### Selecting from crystals that contain oxygen by density

The target is a density of 4.8 g/cm³, within 0.2 g/cm³, among 11 crystals that contain oxygen. Each candidate is calculated separately with r2SCAN in the unnamed code. The candidates and their known mean atomic mass are as follows:

<table>
<tr><th>candidate</th><th>structure</th><th>mean atomic mass (u)</th></tr>
<tr><td>MgSiO3</td><td>R-3</td><td>20.1</td></tr>
<tr><td>LuYAl2O6</td><td>Imm2</td><td>41.4</td></tr>
<tr><td>AgWO3</td><td>cubic perovskite</td><td>67.9</td></tr>
<tr><td>SrBe3O4</td><td>P-62c</td><td>22.3</td></tr>
<tr><td>K3NaTe2O8</td><td>P-3m1</td><td>37.4</td></tr>
<tr><td>HfGeO4</td><td>P-6m2</td><td>52.5</td></tr>
<tr><td>ScGaO3</td><td>Pmn2_1</td><td>32.5</td></tr>
<tr><td>Y4Cu4Se3SO4</td><td>I4mm</td><td>58.9</td></tr>
<tr><td>SrHf2PbO6</td><td>P4/mmm</td><td>74.8</td></tr>
<tr><td>Gd2O3</td><td>P-3m1</td><td>72.5</td></tr>
<tr><td>ZrO2</td><td>rutile</td><td>41.1</td></tr>
</table>

For crystals that contain oxygen, earlier results link a higher mean atomic mass to a higher density in most cases, which guides the choice of candidate. Calculated first, AgWO3 gives 9.5 g/cm³. This is more than the target, which points toward a lower mean atomic mass. SrBe3O4, with 22.3 u, gives 3.7 g/cm³. A straight line through the last two results puts the target at a mean atomic mass of about 30.9 u. Of the crystals left, ScGaO3 comes nearest (32.5 u), and it gives 4.9 g/cm³. That meets the target of 4.8 g/cm³, and the search stops after three runs.